# Finding the strain along [11-20] under uniaxial stress that gives SiGe (P6_3/mmc) the wanted mean nearest-neighbour distance

So here's the problem: for SiGe (P6_3/mmc), what strain along [11-20] under uniaxial stress gives a mean nearest-neighbour distance of 2.3854 Å, to within 0.0006 Å? We'll work it out with PET-OMat-S calculations in UPET. Runs exist for -2.4, -1.2, 0, +1.2 and +2.4 %. Those are the only settings we can pick from.

Starting at 0 %, the result is 2.3916 Å.

The value so far is too high. We know that stretching a crystal usually moves its atoms apart, so the next setting should lie on the side that corrects this. That points to −1.2 %, which gives 2.3857 Å. That meets the target of 2.3854 Å within the tolerance. The search took two runs in total.